The task for Ni3PtSi3Ge (Pm) is to find the strain along [100] under uniaxial stress that brings its volume per atom to 12.990 Å³, within 0.010 Å³, using PBEsol calculations in Quantum ESPRESSO. Available settings for the runs: -3, -1.5, 0, +1.5 and +3 %, and no others.

Starting point -1.5 % yields 12.860 Å³. Result too low at this point. It is known that stretching a crystal usually gives it more volume. Following that, +1.5 % was tried and gave 12.995 Å³.

This meets the tolerance. Search finished. For the record, interpolating between the runs puts exactly 12.990 Å³ near +1.39 %.